Which of the crystals that contain aluminium has the wanted minimum direct gap

We look for a crystal among 10 crystals that contain aluminium whose minimum direct gap is 1.12 eV, to within 0.07 eV. Candidates are calculated one by one with AM05 in VASP.

Earlier calculations give the volume per atom for every candidate, as shown in the following table.

| candidate | structure | volume per atom (Å³) |
|---|---|---|
| Al4CdAs4S | R3m | 23.31 |
| AlCuO2 | R-3m | 9.95 |
| Y2Al3N5 | R-3m | 10.67 |
| AlGaCu2O4 | P-3m1 | 10.45 |
| AlBN2 | P3m1 | 8.20 |
| Sc3Al2N5 | R-3m | 10.04 |
| AlGa2As3 | Imm2 | 22.87 |
| NbAlPb2O6 | P4/mmm | 12.15 |
| Al3AsP2 | P3m1 | 21.31 |
| Al3SbAs2 | I-4m2 | 25.04 |

We rely on a trend seen in earlier results for crystals that contain aluminium. Those with a larger volume per atom mostly have a smaller minimum direct gap. Starting with Al4CdAs4S, we obtain 1.50 eV. Since the result exceeds the target, the next choice is Al3SbAs2, whose volume per atom of 25.04 Å³ is larger. It yields 1.15 eV. This crystal meets the target of 1.12 eV, and the search stops after two runs.